Searching among crystals that contain silicon for a target band gap

The question is which of 12 crystals that contain silicon reaches a band gap of 3.79 eV, to within 0.20 eV. Each candidate is calculated in turn using TPSS in VASP 6.6.1. Values of mean nearest-neighbour distance from earlier calculations are collected for all candidates in the following table.

| candidate | mean nearest-neighbour distance (Å) |
|---|---|
| SiGeO4 (Imm2) | 1.65 |
| Ni4Si3Ge (P2_1/m) | 2.29 |
| CaSiAs2 (I-42d) | 2.51 |
| HfSiC2 (P3m1) | 1.95 |
| CoIrSi2 (P4/mmm) | 2.44 |
| SiO2 (C222_1) | 1.62 |
| ZnSiN2 (R-3m) | 1.99 |
| SiGe3 (P-4m2) | 2.44 |
| Si3Ge5 (P3m1) | 2.42 |
| MgSiAs2 (I-42d) | 2.44 |
| TiRuSi (Pnma) | 2.49 |
| Au3Si (Fm-3m) | 2.81 |

Earlier results for crystals that contain silicon show that those with a larger mean nearest-neighbour distance mostly have a smaller band gap. This was used to guide the choice of the next candidate. The first candidate is HfSiC2, and its band gap comes out as 1.18 eV. Because this is too low, we move to a smaller mean nearest-neighbour distance and calculate SiO2, whose mean nearest-neighbour distance is 1.62 Å. This gives 5.89 eV. A linear estimate from the last two results points to a mean nearest-neighbour distance of about 1.77 Å. The closest remaining candidate is SiGeO4, with 1.65 Å, which gives 3.90 eV. The result matches the target of 3.79 eV within the tolerance, so this crystal is the one sought.